Selecting from crystals of the Cu3Au type that contain nickel by shear modulus

Among 14 crystals of the Cu3Au type that contain nickel, we seek one whose shear modulus is 76.81 GPa, to within 3.00 GPa. Runs in VASP with r2SCAN give the shear modulus candidate by candidate.

Earlier calculations supply the volumes per atom listed here for all candidates.

```
candidate  volume per atom (Å³)
Ni3Ru                    11.278
Ni3Sn                    12.553
NiCu3                    11.160
ScNi3                    12.447
Cd3Ni                    17.617
Ni3Si                    10.409
NiHg3                    18.838
Ni3Ge                    11.057
MnNi3                    11.197
Co3Ni                    10.701
FeNi3                    10.840
AlNi3                    10.958
NiAg3                    15.529
Ni3Sb                    12.603
```

Earlier results on crystals of the Cu3Au type that contain nickel guide the selection. Where the volume per atom is larger, the shear modulus is mostly lower.

The search begins with NiHg3, whose shear modulus is 8.23 GPa. The result falls short of the target. We move to a smaller volume per atom and pick Ni3Sb (12.603 Å³), which gives 66.53 GPa. A straight line through the last two results puts the target at a volume per atom of about 11.504 Å³. Of the remaining candidates, Ni3Ru comes closest (11.278 Å³) and gives 101.99 GPa. By a straight line through the last two results, the target lies near a volume per atom of 12.219 Å³. Closest among those left is ScNi3 with 12.447 Å³, and it gives 78.41 GPa. This crystal meets the target of 76.81 GPa. The search ends after four runs.